### Solving for the strain along [0001] under uniaxial stress at which B2PN (P3m1) reaches a target volume per atom

Task: find the strain along [0001] under uniaxial stress that brings the volume per atom of B2PN (P3m1) to 8.78 Å³. The result may deviate by 0.01 Å³. We compute with r2SCAN in VASP. The search is limited to the settings 0, +1, +2 and +3 %.

We start at +3 %. The result is 9.00 Å³. The value so far is too high. We know that stretching a crystal usually gives it more volume. The next setting is therefore +1 %. It gives 8.86 Å³. From the last two runs, a straight line gives about -0.1 %. We take 0 %, the nearest setting. It returns 8.79 Å³. That lies within the tolerance. The search took three runs.

All runs from the steps above are collected below in the order in which they were made.

| strain (%) | volume per atom (Å³) |
|---|---|
| 3 | 9.00 |
| 1 | 8.86 |
| 0 | 8.79 |